Which of 10 crystals of space group Immm that contain oxygen reaches a band gap of 3.212 eV, within 0.080 eV? We answer this with HSE06@PBE in GPAW, calculating one candidate at a time. We take the crystal structures from relaxations carried out with PBE. We already know the mean atomic mass of every candidate, as the following table shows.

```
candidate  mean atomic mass (u)
TaNbAl2O8                    38
ZrSi2SnO8                    33
Ca2ZnO3                      32
Si3GeO8                      24
HfSiGe2O8                    40
ZrHf2O6                      60
Hf2SiGeO8                    49
Hf2GeSnO8                    56
CsO                          74
Mg3Zn2O5                     28
```

Earlier results for crystals of space group Immm that contain oxygen show that those with a higher mean atomic mass mostly have a smaller band gap. This guides the choice among the candidates.

The first candidate is ZrSi2SnO8, with a band gap of 4.016 eV. Too high, so we choose Hf2SiGeO8, whose mean atomic mass is higher at 49 u. Its result is 3.326 eV. A linear estimate from the last two results places the target near a mean atomic mass of 52 u. The closest remaining candidate is Hf2GeSnO8, at 56 u, which yields 3.600 eV. The result for Hf2GeSnO8 moves away from the target, against the rule of thumb, so the mean atomic mass is not all that counts. Since the value is too high, we move to a higher mean atomic mass and calculate ZrHf2O6 (60 u), which yields 5.445 eV. Contrary to the rule of thumb, ZrHf2O6 moves the result away from the target, so the mean atomic mass does not tell the whole story. To bring the value down, the next candidate is CsO, with a higher mean atomic mass of 74 u. It gives 3.234 eV. This crystal reaches the target of 3.212 eV within the tolerance, and the search stops.